This section looks for the share of Zn replaced by Mg that gives ZnCdTe2 (P3m1) a band gap of 1.052 eV, within 0.030 eV. All runs use PBEsol in the unnamed plane-wave code. Calculations are available only at 0, 33.3, 66.7 and 100 %.

The search starts at 0 %. The result is 0.718 eV. The first run used an extreme setting. Its value was too low. Only settings on one side remain. The next run uses 66.7 %. It gives 1.226 eV. The last two runs define a straight line. It meets the target at about 44 %. The next run is at 33.3 %, the nearest available setting, and gives 1.056 eV. The result matches the target of 1.052 eV within the tolerance. No further run is needed.